This search looks for a longitudinal speed of sound of 6.7 km/s, within 0.1 km/s, among 11 crystals of space group Imm2. Each candidate is calculated in turn with PET-OMAD-S in UPET 0.3.1.

The table gives the volume per atom of the candidates, taken from earlier calculations.

| candidate | volume per atom (Å³) |
|---|---|
| TiRuMo2C2 | 11.93 |
| AlInBSb3 | 26.57 |
| Si5Ge7Sn2 | 23.05 |
| Mg3Se2S | 24.89 |
| Al2InSb3 | 30.78 |
| Ga3AsP2 | 20.92 |
| SiGe2Sn3 | 27.84 |
| Cd2HgS3 | 24.92 |
| ZrHf2Ti2N5 | 10.68 |
| B3PN2 | 7.62 |
| Al4GaIn2As7 | 24.27 |

Earlier results for crystals of space group Imm2 show that a larger volume per atom mostly goes with a lower longitudinal speed of sound. This trend guides the choice of candidates.

Our first candidate, Ga3AsP2, yields 5.3 km/s. This falls short of the target. The next candidate has a smaller volume per atom. We choose ZrHf2Ti2N5, with 10.68 Å³, which yields 6.8 km/s. The search is complete after two runs, as this crystal meets the target within the tolerance.